For AlPO4 (P3_121), the biaxial strain in the (0001) plane is sought at which the band gap equals 5.418 eV to within 0.009 eV. The runs were made in VASP 6.6.1 with PBE. For this question, results can be obtained at -2, -1, 0, +1 and +2 % only.

A first run was made at 0 %, giving 5.506 eV. As the value is too high and the direction could not yet be judged, a second run was carried out at +1 %. A value of 5.462 eV was obtained. The linear estimate based on the last two runs is about +2.0 %. Since +2 % is the nearest available setting, it was chosen, giving 5.414 eV. The result lies within the tolerance of the target, and no further runs are made. In total, three runs were required.